## A search of films with (010) faces for a given ionisation energy

The task is to find, among 8 films with (010) faces, one with an ionisation energy of 5.9 eV, within 0.1 eV. Candidates are calculated one by one with PBE in GPAW.

We start from earlier calculations of the mean nearest-neighbour distance. The table gives it for every candidate.

```
candidate      crystal structure                     film  mean nearest-neighbour distance (Å)
InTlI2(010)                    –  12 Å, Tl at the surface                               3.3746
Ga3SbAs2(010)               Imm2                   12.5 Å                               2.5261
P2Te3(010)                  Pnma                    5.8 Å                               2.5363
CaMgF4(010)                 Cmmm                   14.3 Å                               2.0718
CsPbBr3(010)                Pnma                    7.0 Å                               3.0302
TiSiO4(010)                 Cmmm                    9.5 Å                               1.8414
TiVO4(010)                  Cmmm                    6.6 Å                               1.8512
AlGa2As3(010)               Imm2                    6.1 Å                               2.4816
```

Earlier work on films with (010) faces links mean nearest-neighbour distance to ionisation energy. A larger mean nearest-neighbour distance mostly comes with a lower ionisation energy. The choice of candidates follows this.

1. For the first candidate, Ga3SbAs2(010), the ionisation energy is 4.6 eV.
2. This is too low. The next candidate should have a smaller mean nearest-neighbour distance. CaMgF4(010), at 2.0718 Å, gives 8.3 eV.
3. A straight line through the two latest results hits the target at a mean nearest-neighbour distance of roughly 2.3665 Å. The best match left is AlGa2As3(010) with 2.4816 Å. Its value is 5.2 eV.

The range from 2.0718 Å to 2.4816 Å is where the wanted mean nearest-neighbour distance should lie. That range follows from the results so far and the rule that guided the search. It contains no untried candidate. The closest result was 5.2 eV, for AlGa2As3(010). The search ends here without a match.